## Searching crystals of space group R3m for a wanted mean nearest-neighbour distance

Using the unnamed code with r2SCAN, we calculate the mean nearest-neighbour distance of 11 crystals of space group R3m one at a time until one comes within 0.03 Å of 2.15 Å.

Below we list the mean atomic mass, which is already available for all candidates.

```
candidate	mean atomic mass (u)
TiTa2Nb2N5	67
ZnAl3GaCdO8	33
MgTe	76
Sn4Se3S5	73
GaInSbN	80
CaPCN	24
In2AsN	80
KTaO3	54
AlIn4As5	86
InBiSbAs	130
Zn5Cd2Te6S	96
```

The choice is guided by earlier results for crystals of space group R3m: those whose mean atomic mass is higher mostly have a mean nearest-neighbour distance that is larger.

Starting with MgTe, the calculation gives 2.80 Å. With the result above the target, we try ZnAl3GaCdO8, whose mean atomic mass of 33 u is lower. Its result is 1.94 Å. A linear estimate through the two most recent results gives a mean atomic mass of about 44 u. Of the candidates still available, KTaO3 lies nearest at 54 u, and its result is 2.14 Å. That makes it the crystal the search was after, and it ends after three runs.